## Selecting from crystals that contain copper by Fermi velocity

The aim is to find, among 14 crystals that contain copper, one with a Fermi velocity of 4.179 ×10⁵ m/s, within 0.300 ×10⁵ m/s. Candidates are calculated one after another with MS2 in VASP 6.6.1. The structures were relaxed with a different method, PBEsol, before these calculations.

The candidates and their known mean atomic masses are as follows.

```
candidate,mean atomic mass (u)
CuSnSb2 (Heusler),106.44
ZrCu (Cmcm),77.39
InCuAu2 (P3m1),143.08
NiCu (P4/mmm),61.12
CoNiCuPt (Pmmm),94.06
ZrInCu2 (Heusler),83.28
ZnNiCu2 (P4/mmm),62.79
CuAu (P4/mmm),130.26
Cu2PtRh (P4/mmm),106.27
CuSn (NiAs type),91.13
CuRu (Cmmm),82.31
LaCu2 (P6/mmm),88.67
CuIr (P4/mmm),127.88
CuPt (R-3m),129.31
```

Earlier results for crystals that contain copper show that those with a higher mean atomic mass mostly have a higher Fermi velocity. This guides the choice of the next candidate.

The first candidate is CuSnSb2. Its Fermi velocity comes out as 9.471 ×10⁵ m/s.

That is too high, so the next candidate has a lower mean atomic mass: ZnNiCu2, with 62.79 u. It gives 6.817 ×10⁵ m/s.

Too high. The search moves to a lower mean atomic mass and takes NiCu (61.12 u). Its result is 3.481 ×10⁵ m/s.

No match was found. Judging by the results so far and the rule behind the search, the mean atomic mass of the wanted crystal should lie between 61.12 u and 62.79 u. No candidate left to try has a mean atomic mass in that interval. The closest was NiCu, at 3.481 ×10⁵ m/s.